We want the maximum atomic spin moment of Fe2Co3Ni3 (P4mm) to be 2.76 μB, within 0.01 μB, and vary the biaxial strain in the (110) plane to get there. The calculations use PBEsol in VASP 6.6.1. Possible runs are restricted to the settings 0, +1.5, +3 and +4.5 %.

A first calculation at 0 % gives 2.67 μB.

First run: extreme setting, value too low. Only the settings on one side remain, so +1.5 % comes next. Result: 2.70 μB.

A straight line through the last two runs reaches the target at about +4.5 %. The nearest available setting is +4.5 %, which gives 2.76 μB.

Since this lies within the tolerance, the setting is accepted and the search ends.